This section searches 11 sheets that contain selenium for an effective hole mass of 3.71 mₑ, with a tolerance of 0.10 mₑ. The calculations use r2SCAN+D3(BJ) in GPAW and proceed candidate by candidate. Earlier calculations give the band gap of every candidate. These values are collected in the following table.

<table>
<tr><th>candidate</th><th>form</th><th>band gap (eV)</th></tr>
<tr><td>W2TeSe2S</td><td>single layer</td><td>1.576</td></tr>
<tr><td>Ga3In3Te2Se4</td><td>single layer</td><td>1.689</td></tr>
<tr><td>W3SeS5</td><td>2 layers</td><td>1.337</td></tr>
<tr><td>Hf3Se5S</td><td>2 layers</td><td>0.986</td></tr>
<tr><td>Ga2In2Se3S</td><td>single layer</td><td>2.222</td></tr>
<tr><td>ZrHf3Se3S5</td><td>2 layers</td><td>1.004</td></tr>
<tr><td>WTeSe</td><td>3 layers</td><td>0.348</td></tr>
<tr><td>BiSbTeSe2</td><td>single layer</td><td>1.144</td></tr>
<tr><td>Ga4Se3S</td><td>2 layers</td><td>2.115</td></tr>
<tr><td>Ga2TeSe</td><td>3 layers</td><td>1.014</td></tr>
<tr><td>Hf2Se3S</td><td>3 layers</td><td>0.876</td></tr>
</table>

For sheets that contain selenium, previous results link the two properties. A larger band gap usually comes with a larger effective hole mass. This guides the choice.

For ZrHf3Se3S5, the first candidate, the calculation yields 0.23 mₑ. The next candidate, Ga2In2Se3S, has a larger band gap of 2.222 eV, since the last result was too low. It gives 3.69 mₑ. This meets the target of 3.71 mₑ within the tolerance. The crystal sought has been found after two runs.